To identify a crystal with a density of 5.808 g/cm³ (tolerance 0.200 g/cm³) among 10 crystals of four elements, candidates were calculated sequentially with r2SCAN+D3(BJ) in VASP.

Candidates and their known mean atomic masses:

| candidate | structure | mean atomic mass (u) |
|---|---|---|
| AlIn4As3P2 | R3m | 77.30 |
| AlGa6As4N3 | R3m | 56.22 |
| TiWTe2S2 | P3m1 | 91.84 |
| PtW2MoTe8 | Pm | 139.96 |
| KAg2PS4 | I-42m | 51.76 |
| BiAs3Te5Se | Cm | 115.07 |
| Pt2TeSeS2 | P3m1 | 110.14 |
| W3MoTe2Se6 | Pm | 114.71 |
| ZnCd5Se3S3 | P3m1 | 80.04 |
| W3MoTe2Se6 | Pmm2 | 114.71 |

Earlier results show that densities of crystals of four elements mostly rise with their mean atomic masses. The choice of candidates follows this.

PtW2MoTe8 is calculated first and gives 8.981 g/cm³. Above target. Next is TiWTe2S2, with a lower mean atomic mass (91.84 u). Result: 6.877 g/cm³. A linear estimate from the last two results gives a mean atomic mass of roughly 67.39 u. The closest remaining candidate is AlIn4As3P2 (77.30 u), with a result of 4.968 g/cm³. The linear estimate is a mean atomic mass of about 83.70 u. Among the candidates not yet calculated, ZnCd5Se3S3 is closest with 80.04 u. It gives 5.168 g/cm³. The search ends without a match. Based on the results so far and the selection rule, the wanted crystal should have a mean atomic mass between 80.04 u and 91.84 u, but none of the remaining candidates falls in that range. The closest result was that of ZnCd5Se3S3, at 5.168 g/cm³.